At what biaxial strain in the (100) plane does Mg3HgO4 (Cmmm) have a mean nearest-neighbour distance of 2.138 Å, to within 0.002 Å? I find out with calculations in ABINIT, using PBE. Only the settings -2.25, -1.5, -0.75 and 0 % are open to calculation.

At 0 % the result is 2.163 Å. The value so far is too high. Since stretching a crystal usually moves its atoms apart, I move to -1.5 %, which gives 2.139 Å. This result lies close enough to 2.138 Å, and the search ends after two runs.